The task is to find which of 14 crystals that contain selenium has an effective electron mass of 0.07 mₑ, to within 0.01 mₑ. We work through the candidates one by one. The calculations use r2SCAN in the unnamed plane-wave code.

The table below lists the band gap of each candidate. These values come from earlier calculations.

| candidate | structure | band gap (eV) |
|---|---|---|
| La2HSe2F | P-6m2 | 2.233 |
| CaMg2ZnCd2Se6 | Cm | 2.043 |
| ZnCd2Se2S | I-4m2 | 1.325 |
| Zn4Te2SeS | P3m1 | 0.965 |
| SnPb3Te2Se2 | R3m | 0.648 |
| NaLiSe2 | P3m1 | 0.709 |
| Cd2SeO | P-4m2 | 0.435 |
| FeAg2GeSe4 | Pmn2_1 | 0.450 |
| Li8Se3SO16 | P1 | 5.076 |
| Zn4TeSe2S | Cm | 1.339 |
| Cd5HgSe3S3 | P3m1 | 0.604 |
| Al4HgAs4Se | R3m | 1.516 |
| Zn2TeSe | R3m | 1.038 |
| AlInCu2SeS3 | P1 | 1.029 |

The choice was guided by earlier results for crystals that contain selenium. In that group, those with a larger band gap mostly have a larger effective electron mass.

The search begins with CaMg2ZnCd2Se6. Its effective electron mass is 0.18 mₑ. The value is too high, so the next crystal needs a smaller band gap. We try Zn4TeSe2S (1.339 eV) and get 0.15 mₑ. That value is too high. We move to a smaller band gap and take Zn4Te2SeS, whose band gap is 0.965 eV. The result is 0.15 mₑ. Since the result is too high, we look for a smaller band gap. FeAg2GeSe4 has 0.450 eV. Its result is 0.09 mₑ. This is too high. So we pick a crystal with a smaller band gap: Cd2SeO, with 0.435 eV. It gives 0.07 mₑ. This is within the tolerance. So this crystal is the one, found after five runs.